I searched for the share of Pb replaced by Sn at which the density of Pb2TeSe (P4/mmm) comes to 8.5 g/cm³, with a tolerance of 0.1 g/cm³, running LDA in VASP 6.6.1. My runs are limited to 0, 25, 50, 75 and 100 %, with nothing in between.

At 75 % the first calculation gives 7.1 g/cm³. That falls short of the target. With only one run the direction is unknown, so I checked 50 %, which gives 7.6 g/cm³. From a linear estimate on the last two runs, the target should be at about 5 %. I went with 0 %, the nearest option, and it gives 8.5 g/cm³. Since this is within the tolerance, I ended the search here.